## Screening crystals that contain gallium for a target band gap

Calculations with PBEsol+D3(BJ) in SIESTA are run on 12 crystals that contain gallium in turn. The aim is a band gap of 2.5 eV. The tolerance is 0.1 eV.

Earlier calculations provide the starting data. The table lists the mean nearest-neighbour distance for each candidate.

```
candidate          mean nearest-neighbour distance (Å)
GaN (zinc blende)                               1.9441
AlGaS3 (R-3)                                    2.3677
Ga3AlN4 (I-42m)                                 1.9076
GaAlSb2 (P-4m2)                                 2.6427
Ga2SeS (P-6m2)                                  2.3968
AlGa3P4 (I-42m)                                 2.3503
Ga3As2P (P3m1)                                  2.3954
Al3Ga2As5 (I-4m2)                               2.4496
Ga2AsP (P-4m2)                                  2.3839
Ga5As2P3 (R3m)                                  2.3665
GaInO3 (R3c)                                    1.9830
GaIn4SbAs4 (Imm2)                               2.5739
```

For crystals that contain gallium, earlier results show a trend. Where the mean nearest-neighbour distance is larger, the band gap is mostly smaller. The choice of candidates follows this trend. The search begins with Ga2SeS, which gives a band gap of 1.1 eV. Since the value is too low, the next crystal needs a smaller mean nearest-neighbour distance. Ga3AlN4 has a mean nearest-neighbour distance of 1.9076 Å. Its calculated value is 2.5 eV. This is the crystal the search was looking for. It was found after two runs.